### Searching crystals that contain selenium for a target minimum direct gap

One at a time, 10 crystals that contain selenium are calculated with LDA in GPAW 26.7.0 until one shows a minimum direct gap of 1.721 eV, within 0.070 eV. The structures used here had been relaxed beforehand with PBE. For every candidate the mean atomic mass is already known, as listed below.

```
candidate,mean atomic mass (u)
ZnBe3TeSe2S (Cm),51
ZnCdSeS (Cm),72
NaH6SeO6F (R3),15
CdSe (zinc blende),96
MgPb4Se2S3 (Cm),111
Pb2SeS (P4mm),131
MgZnSe2 (P3m1),62
ZnCd2SeS2 (Imm2),72
Mg3ZnSe3S (R3m),51
MgCd2Se3 (P6_3mc),81
```

For crystals that contain selenium, earlier results indicate that the minimum direct gap is mostly smaller where the mean atomic mass is higher. The search uses this as a guide.

The search starts with NaH6SeO6F, which gives 3.140 eV.

Since the result is too high, the next candidate has a higher mean atomic mass. This is ZnCdSeS, at 72 u, and it gives 0.726 eV.

The value falls short, so the choice falls on a lower mean atomic mass: ZnBe3TeSe2S (51 u) yields 1.714 eV.

The crystal thus meets the target within the tolerance, and the search ended.